# Finding which of the crystals of space group P4mm reach a wanted Drude plasma energy

A Drude plasma energy of 4.76 eV, within 0.08 eV, is the target. The 10 candidates are crystals of space group P4mm, and each is calculated individually with PBEsol in the unnamed code.

The Fermi velocity of each candidate is known from earlier calculations. The following table lists these values.

\begin{tabular}{lr}
\hline
candidate & mean Fermi velocity (×10⁵ m/s) \\
\hline
TiAlCuRh & 3.2 \\
AlCuIrRu & 2.8 \\
TiAlWMo & 2.9 \\
NbAlCoCu & 3.6 \\
NbAlCoRh & 4.3 \\
NiRuSi2 & 2.6 \\
TiAlNiAg & 3.6 \\
NbAlPtRu & 3.9 \\
NbAlCuRh & 4.0 \\
TiAlNiIr & 3.4 \\
\hline
\end{tabular}

The choice of candidates rests on earlier results for crystals of space group P4mm. In these, the Drude plasma energy is mostly higher where the Fermi velocity is higher.

NbAlCoRh is calculated first. The result is 5.35 eV.

Since the result is too high, NbAlPtRu is chosen next for its lower Fermi velocity of 3.9 ×10⁵ m/s. It yields 5.16 eV.

A straight line through the last two points indicates a Fermi velocity of about 3.1 ×10⁵ m/s, and TiAlCuRh, whose Fermi velocity of 3.2 ×10⁵ m/s is the nearest among the rest, returns 4.36 eV.

Since the result is too low, TiAlNiIr is chosen next for its higher Fermi velocity of 3.4 ×10⁵ m/s. It yields 4.80 eV.

With this result, the target of 4.76 eV is met within the tolerance. The crystal sought has thus been found.